We're searching for the biaxial strain in the (001) plane that gives AlGa2As3 (Imm2) a density of 4.82 g/cm³, plus or minus 0.01 g/cm³, by running PET-OMAD-S+D3(BJ) in UPET at several settings. The set of possible runs is limited to -2, -1, 0, +1 and +2 %.

The first run, at 0 %, gives 4.90 g/cm³.

The value so far is too high. We know that stretching a crystal usually lowers its density, so the next setting should lie on the side that corrects this. That points to +1 %, which gives 4.85 g/cm³.

If we draw a straight line through the last two runs, it reaches the target at about +1.6 %. The nearest setting we can use is +2 %, and that gives 4.81 g/cm³.

That meets the target of 4.82 g/cm³ within the tolerance. The search took three runs in total.